Matching a target effective hole mass within crystals of three elements

Looking among 9 crystals of three elements for an effective hole mass of 1.409 mₑ within 0.050 mₑ. Effective hole mass is calculated for one candidate at a time, with r2SCAN in VASP. The band gap of each candidate is known from earlier calculations.

```
candidate,structure,band gap (eV)
LiYO2,P6_3/mmc,3.89
Si2GeO6,C2/c,4.49
AlIn2N3,Immm,1.39
Zn2HgTe3,P3m1,0.65
SrP2C,R-3m,1.17
Zn4Te3Se,P-43m,1.57
Mg5HgS6,P3m1,1.80
TiSeS,I2_12_12_1,1.31
LiBC,P6_3/mmc,1.09
```

Among crystals of three elements, a larger band gap has mostly gone with a larger effective hole mass in earlier results. The choice follows this.

First candidate: Zn2HgTe3, effective hole mass 0.155 mₑ.

That is too low, so the next candidate has a larger band gap: LiYO2, with 3.89 eV. It gives 1.393 mₑ.

This is the crystal sought, found after two runs.